Which strain along [010] under uniaxial stress gives MgSiO3 (Cmcm) a density of 4.11 g/cm³? The tolerance is 0.01 g/cm³. Runs with r2SCAN+D4 in the unnamed code settle this. Only the settings -1, 0, +1 and +2 % are available for runs.

The first run, at -1 %, gives 4.17 g/cm³. The result up to now is too high. The relevant fact is that stretching a crystal usually lowers its density. This points toward +1 %. At +1 % the value is 4.10 g/cm³. The tolerance is met. The search is complete after two runs.